Finding a chosen formation energy among crystals of space group C2/m that contain oxygen

Which of 9 crystals of space group C2/m that contain oxygen has a formation energy of -1.5041 eV/atom, within 0.0500 eV/atom? The formation energy is calculated for one candidate at a time. The calculations use SCAN in VASP. The mean nearest-neighbour distance of every candidate is known from earlier calculations. Here they are.

```
candidate,mean nearest-neighbour distance (Å)
Pb2SO5,1.78
TaPb2BiO6,2.12
Sn2SO5,1.76
Ca2TaBiO6,2.09
Sr2TaBiO6,2.13
Sr2SO5,1.78
WMoO6,1.89
Ba2TaBiO6,2.17
ZnSnO3,1.97
```

Among crystals of space group C2/m that contain oxygen, a larger mean nearest-neighbour distance mostly goes with a lower formation energy. Earlier results show this. We use it to pick the next candidate.

The search begins with Pb2SO5. The formation energy is -1.5982 eV/atom. That is too low. So the next crystal should have a smaller mean nearest-neighbour distance. The choice is Sn2SO5, with a mean nearest-neighbour distance of 1.76 Å. It gives -1.4949 eV/atom. This is the crystal we were looking for.